# Finding a crystal with a wanted maximum gap near the Fermi level among point defects in crystals that contain tellurium

Among 13 point defects in crystals that contain tellurium, I looked for one with a maximum gap near the Fermi level of 0.50 eV, within 0.03 eV, calculating the maximum gap near the Fermi level with LDA in SIESTA 5.4.2 for one candidate at a time.

Earlier calculations provide the change in volume per atom for all of the candidates, which I list here.

| candidate | crystal structure | defect | change in volume (%) |
|---|---|---|---|
| W3MoTe4Se4 | Pmm2 | Bi-doped, cell of 24 atoms | 0.42 |
| ZnCdTe2 | P-4m2 | 12.5% Bi | 2.58 |
| W2Te3Se | P3m1 | Sb-doped, cell of 24 atoms | −0.78 |
| Ga4TeSe2S | P3m1 | I-doped, cell of 32 atoms | −0.46 |
| CdTe | R3m | 25% Cl, +1% biaxial strain in the (111) plane | −1.33 |
| HgCdTe2 | R3m | Li-doped, cell of 28 atoms | −1.91 |
| W4Te3Se5 | Cm | 10% P | −0.72 |
| Zn3Cd2Te5 | I-4m2 | 10% I | 2.82 |
| WMoTeSe3 | P3m1 | Cr-doped, cell of 24 atoms | −0.92 |
| Zn3TeSeS | P3m1 | I-doped, cell of 24 atoms | 4.16 |
| Mg4TeSe3 | P-43m | As-doped, cell of 32 atoms | 0.19 |
| CaMg5Te6 | Cm | 10% Ga | 0.10 |
| W2TeSe2S | P3m1 | As-doped, cell of 24 atoms | −0.67 |

To choose the next candidate, I relied on earlier results for point defects in crystals that contain tellurium: those with a larger change in volume per atom mostly show a larger maximum gap near the Fermi level.

Starting with CdTe with 25% Cl, I obtained a maximum gap near the Fermi level of 0.32 eV. To bring the value up, the next crystal needed a larger change in volume per atom. I took I-doped Ga4TeSe2S, with −0.46 %, and the result was 0.54 eV. From a linear estimate through the last two results, a change in volume per atom of about −0.62 % would be needed. The nearest candidate left was As-doped W2TeSe2S, at −0.67 %, giving 0.43 eV. I regret that the search ended without finding a crystal that meets the requirement. By the rule that guided it and by the results obtained, the change in volume per atom of the wanted crystal should fall between −0.67 % and −0.46 %. No untried candidate lies in that interval. Of all the crystals computed, I-doped Ga4TeSe2S came closest, with 0.54 eV.